# Biaxial strain in the (0001) plane required for a given minimum direct gap of In2SeS (P-3m1)

This search looks for the biaxial strain in the (0001) plane that gives In2SeS (P-3m1) a minimum direct gap of 2.03 eV, allowing 0.04 eV. All runs are done in PySCF with HSE06. The structures used here come from a prior relaxation with PBE+D3(BJ). The settings at which a run can be performed are -4.5, -3, -1.5 and 0 %, and no intermediate values are available.

Run 1 is made at 0 %. Result: 1.21 eV. The first run used the outermost setting and gave a value that is too low. Only settings on one side remain, so the next run uses −1.5 %. It gives 1.49 eV. A straight line through the last two runs reaches the target at about −4.4 %. The nearest available setting is −4.5 %, which gives 2.03 eV. This meets the target of 2.03 eV within the tolerance, and the search is complete after three runs.